Calculations with PBE+D3(BJ), carried out in GPAW 26.7.0, are used to find the biaxial strain in the (0001) plane at which Hf2TeSe2S (P3m1) has a mean nearest-neighbour distance of 2.6403 Å, to within 0.0020 Å. At settings other than -2.4, -1.2, 0, +1.2 and +2.4 %, no runs could be done.

The calculation at 0 % serves as a starting point and gives 2.6581 Å.

The current result is too high, and stretching a crystal usually moves its atoms apart. This fixes the side on which the next setting is chosen. At -2.4 % the calculation gives 2.6411 Å. This result is close enough to the target of 2.6403 Å, so the search stops here, after two runs in total.